Problem: find the pressure at which the mean nearest-neighbour distance of CaAl2 (cubic Laves) reaches 2.9614 Å within 0.0020 Å. The mean nearest-neighbour distance is calculated with PBEsol in VASP 6.6.1. Runs can be performed at 0, 0.5, 1, 1.5 and 2 GPa, and at no other setting.

The first run, at 0 GPa, gives 2.9700 Å.

The setting 0.5 GPa is chosen next, since the value so far is too high and pressure usually brings the atoms closer together. The calculation at 0.5 GPa gives 2.9619 Å.

With this result the target of 2.9614 Å is reached within the tolerance, and the search stops.